Finding the strain along [0001] under uniaxial stress that gives WSi2 (P6_222) a wanted mean nearest-neighbour distance

The task in this entry is to find the strain along [0001] under uniaxial stress at which the mean nearest-neighbour distance of WSi2 (P6_222) comes to 2.537 Å, with a tolerance of 0.002 Å. I use SCAN in VASP. The available settings are limited to -1, 0, +1 and +2 %. No other settings can be run.

Beginning with 0 %, I get 2.555 Å.

So far the result is too high. It is known that stretching a crystal usually moves its atoms apart. This points me to −1 %, and that run gives 2.538 Å. This result lies close enough to 2.537 Å, and the search ends after two runs.